The share of Sb replaced by As at which LaSb (rock salt) attains a specified longitudinal speed of sound

The longitudinal speed of sound of LaSb (rock salt) is to be brought to 4.349 km/s, within 0.030 km/s, by adjusting the share of Sb replaced by As. All runs use PBEsol in VASP. Only the settings 0, 25, 50, 75 and 100 % are accessible to the calculations.

A first calculation is made at 25 %, with the result 4.034 km/s. This is too low. As a single run does not show which direction to take, a second run is made at 75 %. It gives 4.337 km/s. The value is sufficiently close to the target of 4.349 km/s, and the search is complete after two runs.